At which pressure does the minimum direct gap of CaSe (rock salt) come to 2.83 eV, within 0.01 eV? Calculations with optB88-vdW in VASP 6.6.1 give the answer. Results can be looked up for the settings 0, 1.5, 3 and 6 GPa, but not for any intermediate setting.

The first run, at 0 GPa, gives 2.98 eV. The first run was made at an extreme setting, and the result was above the target. Only one side of the range is left to try. With 1.5 GPa the value is 2.95 eV.

From a linear estimate based on the last two runs, the target should lie at about 7.5 GPa. Running at 6 GPa, the closest available setting, gives 2.83 eV. That is close enough to the target of 2.83 eV, and the search ends after three runs.

For reference, all of these runs are collected in the following table, in the order they were carried out.

```json
[
  {"pressure (GPa)": 0, "minimum direct gap (eV)": 2.98},
  {"pressure (GPa)": 1.5, "minimum direct gap (eV)": 2.95},
  {"pressure (GPa)": 6, "minimum direct gap (eV)": 2.83}
]
```